We search 9 crystals of space group P4/mmm for one with a mean nearest-neighbour distance of 2.4381 Å, within 0.0200 Å, computing candidates one by one with PBEsol in VASP.

The table below lists the mean atomic mass of each candidate, which is already known.

```json
[
  {"candidate": "NiAgIr2", "mean atomic mass (u)": 137.75},
  {"candidate": "LiPd4Bi2P", "mean atomic mass (u)": 110.19},
  {"candidate": "K3Ta2NbO9", "mean atomic mass (u)": 47.74},
  {"candidate": "BaMgSn2O6", "mean atomic mass (u)": 49.50},
  {"candidate": "Ba4HfSnPb2O12", "mean atomic mass (u)": 72.65},
  {"candidate": "ZrHfTi2N4", "mean atomic mass (u)": 52.68},
  {"candidate": "LaTi2S4I", "mean atomic mass (u)": 61.22},
  {"candidate": "Zr2PC", "mean atomic mass (u)": 56.36},
  {"candidate": "Ba2SrTi3O9", "mean atomic mass (u)": 43.32}
]
```

Guiding the search is a trend seen earlier in crystals of space group P4/mmm, whose members with a higher mean atomic mass mostly show a larger mean nearest-neighbour distance.

1. For K3Ta2NbO9, the first candidate, the result is 2.1580 Å.
2. The value lies below the target. Next is LiPd4Bi2P, whose mean atomic mass of 110.19 u is higher, and it gives 2.5333 Å.
3. Too high. Moving to a lower mean atomic mass, we try Ba4HfSnPb2O12 (72.65 u) and get 2.2554 Å.

Of all the crystals tried in three runs, LiPd4Bi2P came closest, at 2.5333 Å. The results and the rule guiding the search point to a mean atomic mass between 72.65 u and 110.19 u for the wanted crystal, yet no untried candidate lies in that window, so the search stops without a match.